Target minimum direct gap for In2Ge2O7 (C2/m): scan of pressure

Which pressure gives In2Ge2O7 (C2/m) a minimum direct gap of 2.3 eV within 0.1 eV? Runs with PBEsol+D3 in GPAW answer this. Geometries come from a relaxation with PBEsol. Of all settings, only 0, 5, 10 and 15 GPa can be used for runs.

Run 1 at 10 GPa: 2.5 eV.

Too high, direction unknown from one run. Second run at 0 GPa gives 2.0 eV.

A straight line through the last two runs reaches the target at about 6.0 GPa. The nearest available setting, 5 GPa, gives 2.3 eV.

The search is complete after three runs, as this result lies within tolerance.